For Zr3Si3N8 (R3), the biaxial strain in the (0001) plane is changed until the band gap is 2.947 eV, within 0.006 eV. All runs are done with r2SCAN in GPAW. Only the values -2.4, -1.2, 0, +1.2 and +2.4 % can be sampled in the calculations.

The search begins at 0 %, which gives 2.845 eV.

The value is too low. A second run, at -2.4 %, is needed to see which way to go. It gives 2.949 eV. The value is within the tolerance. No further runs are needed. The search took two runs.